Among 14 crystals that contain aluminium, a crystal with a phonon-limited resistivity at 300 K of 4.68 μΩ cm, within 0.90 μΩ cm, is sought. Calculations with r2SCAN in the unnamed code are carried out for one candidate after another.

Listed below, for each candidate, is the Drude plasma energy as obtained in earlier calculations.

```
candidate   structure  Drude plasma energy (eV)
AlCu2Ru         F-43m                     4.808
Al3NiCuRu        P4mm                     5.328
TaAl3Ni2       P4/mmm                     4.775
Al3NiRh2       P4/mmm                     4.957
Al2CoRu        P4/mmm                     5.452
AlRu5           P-62m                     4.351
Al2NiRh        P4/mmm                     5.416
AlCu3          I4/mmm                     8.642
Al3Ni2          P-3m1                     5.376
BaAl2AuGe        I4mm                     3.857
ScAl3      Cu3Au type                     5.924
Al2RhRu       Heusler                     6.476
HfTaAl4         F-43m                     4.312
Al2Cu3Ag         P3m1                     7.356
```

Among crystals that contain aluminium, a higher Drude plasma energy has mostly been found together with a lower phonon-limited resistivity at 300 K in earlier results, and the selection was guided accordingly. HfTaAl4 is calculated first. A phonon-limited resistivity at 300 K of 18.48 μΩ cm is obtained. With the result too high, Al3Ni2 is taken next, as its Drude plasma energy of 5.376 eV is higher. It gives 4.96 μΩ cm. The target 4.68 μΩ cm is thereby met, so this crystal was taken as the one looked for.